This search runs through 11 films with (0001) faces to find a maximum atomic spin moment of 1.7 μB, allowing 0.1 μB. Calculations with LDA in SIESTA are done for one crystal at a time. Prior to the calculations, each structure was relaxed using PBEsol. Earlier calculations give the density of states near the Fermi level for every candidate. The values are as follows.

```json
[
  {"candidate": "CoNi3(0001)", "crystal structure": "P6_3/mmc", "film": "8.0 Å", "DOS within 0.2 eV of the Fermi level (states/eV per atom)": 1.444},
  {"candidate": "Fe2Ni(0001)", "crystal structure": "CdI2 type", "film": "12.1 Å", "DOS within 0.2 eV of the Fermi level (states/eV per atom)": 1.282},
  {"candidate": "NiPtIr(0001)", "crystal structure": "–", "film": "13 Å, Ir at the surface", "DOS within 0.2 eV of the Fermi level (states/eV per atom)": 1.746},
  {"candidate": "NiPdPt(0001)", "crystal structure": "–", "film": "13 Å, Pd at the surface", "DOS within 0.2 eV of the Fermi level (states/eV per atom)": 1.723},
  {"candidate": "Fe2O3(0001)", "crystal structure": "R-3c", "film": "6.6 Å", "DOS within 0.2 eV of the Fermi level (states/eV per atom)": 0.845},
  {"candidate": "Co3Ir2(0001)", "crystal structure": "–", "film": "10 Å, Ir at the surface", "DOS within 0.2 eV of the Fermi level (states/eV per atom)": 1.326},
  {"candidate": "Mn3Sn(0001)", "crystal structure": "P6_3/mmc", "film": "6.4 Å", "DOS within 0.2 eV of the Fermi level (states/eV per atom)": 1.550},
  {"candidate": "VGe2(0001)", "crystal structure": "P6_222", "film": "10.9 Å", "DOS within 0.2 eV of the Fermi level (states/eV per atom)": 0.822},
  {"candidate": "Co(0001)", "crystal structure": "–", "film": "10 Å, Co at the surface", "DOS within 0.2 eV of the Fermi level (states/eV per atom)": 1.002},
  {"candidate": "NiPtRh(0001)", "crystal structure": "–", "film": "13 Å, Rh at the surface", "DOS within 0.2 eV of the Fermi level (states/eV per atom)": 1.578},
  {"candidate": "CoRu(0001)", "crystal structure": "–", "film": "9 Å, Co at the surface", "DOS within 0.2 eV of the Fermi level (states/eV per atom)": 1.367}
]
```

Previous results for films with (0001) faces relate the two properties. Those with a higher density of states near the Fermi level mostly have a smaller maximum atomic spin moment, and this directs the choice.

1. The search starts with NiPtRh(0001), which gives 0.9 μB.
2. To raise the value, a candidate with a lower density of states near the Fermi level is taken: Fe2Ni(0001), at 1.282 states/eV per atom. The result is 3.0 μB.
3. Joining the last two results by a straight line gives a density of states near the Fermi level of about 1.465 states/eV per atom for the target. CoNi3(0001), whose density of states near the Fermi level is 1.444 states/eV per atom, is the nearest remaining choice and gives 1.7 μB.

The search is complete. This crystal is the one that was looked for.